Can one of 9 crystals that contain thallium reach an effective electron mass of 0.60 mₑ? A match within 0.03 mₑ counts. We test candidates one after another with r2SCAN, run in GPAW 26.7.0.

Past calculations have worked out the minimum direct gap for each of these crystals. The table below collects them.

| candidate | structure | minimum direct gap (eV) |
|---|---|---|
| NaTl2RhF6 | Fm-3m | 2.31 |
| Tl3SbBr6 | Fm-3m | 1.03 |
| TlPbI2Br | Pmmm | 1.78 |
| TlAg3Se2 | C2/m | 0.73 |
| Ta2NbTl3B2O12 | Amm2 | 2.56 |
| TlPbI3 | Pnma | 2.82 |
| LaTlS2 | R-3m | 2.87 |
| Tl2CO3 | P6_3/mcm | 1.34 |
| TlGeI3 | cubic perovskite | 0.34 |

For crystals that contain thallium, earlier results point one way. When the minimum direct gap is larger, the effective electron mass is mostly larger too. That helps decide which candidate to try.

TlAg3Se2 comes first. It gives 0.32 mₑ. Too low. TlPbI2Br has a larger minimum direct gap, namely 1.78 eV, so it comes next. It gives 0.61 mₑ. The result is within the tolerance of the target value. This crystal is the answer.